Which of 12 crystals of four elements has a transverse speed of sound of 3.668 km/s, within 0.090 km/s? We calculate the transverse speed of sound one candidate at a time with PBEsol in the unnamed code. We already have the volume per atom of every candidate from earlier calculations. The table shows them.

| candidate | volume per atom (Å³) |
|---|---|
| Mg2SiSnO6 (R3) | 10.008 |
| Ti4Pt4Si3Ge (P-43m) | 16.773 |
| Sc2Al4FeGe2 (I4/mmm) | 16.692 |
| RbGe2AsBr2 (P-6m2) | 27.214 |
| AlGa2InSb4 (P3m1) | 30.197 |
| Pd2Ru3Si3Ge2 (Cmmm) | 13.378 |
| Ni2Pt2SiGe (P4mm) | 12.972 |
| Mg2ZnCdS4 (P3m1) | 22.239 |
| WMoSiGe3 (Cm) | 14.477 |
| Sr6SiGeO2 (P4/mmm) | 24.879 |
| ZrHfTiN3 (Imm2) | 10.915 |
| In4SbAsP2 (I-42m) | 28.210 |

In crystals of four elements, a lower transverse speed of sound mostly goes with a larger volume per atom, according to earlier results. This guides the search. We calculate WMoSiGe3 first and get 3.982 km/s. This is too high, so we pick a crystal with a larger volume per atom: Ti4Pt4Si3Ge, at 16.773 Å³. It gives 2.770 km/s. From the last two results, a straight line gives about 15.072 Å³ for the volume per atom. We take Sc2Al4FeGe2 (16.692 Å³) and get 3.631 km/s. This crystal is the one we were looking for.